For Zn5Cd3Se3S5 (Cm), we look for the share of Zn replaced by Mg that gives a band gap of 1.845 eV, to within 0.030 eV. Each run is a PBE calculation in Quantum ESPRESSO 7.5. We can carry out runs at 0, 20, 60, 80 and 100 % and at no other settings.

We begin at 60 % and obtain 1.552 eV. We are below the target, and one run cannot show the way. A second run, at 0 %, gives 1.074 eV.

A straight line through the last two runs reaches the target at about 97 %. The nearest setting available is 100 %, which gives 1.831 eV. We have our answer: 100 %, giving 1.831 eV. It took three runs to get there.